**Formation energy among crystals of space group Amm2**

Among 11 crystals of space group Amm2, which one has a formation energy of -2.194 eV/atom, within 0.080 eV/atom? Calculations with PBEsol in SIESTA check one candidate at a time. Each candidate has a known volume per atom from earlier calculations. See the table.

```
candidate      volume per atom (Å³)
ZnCoCu4Pb2Se8                  23.6
Zr2TiNbN2                      14.3
WSnO5                          14.3
W3MoO12                        14.0
HfTiGe2                        17.1
NiCu4Au3Sn4                    17.1
Zr2TiTaN2                      14.2
LiNbS3                         22.5
ScTaPb2O6                      13.5
Ti3CoPd2Ge3                    14.7
TiPtSi4                        14.1
```

Among crystals of space group Amm2, earlier results link volume per atom and formation energy. A larger volume per atom mostly means a higher formation energy. We pick candidates on that basis. Zr2TiNbN2 is calculated first. Its formation energy is -1.470 eV/atom. Above the target. The next candidate, ScTaPb2O6, has a smaller volume per atom of 13.5 Å³. It gives -2.522 eV/atom. Linear estimate for the volume per atom: about 13.7 Å³. Nearest remaining candidate: W3MoO12, with 14.0 Å³. Result: -2.183 eV/atom. This crystal fits. The search stops here.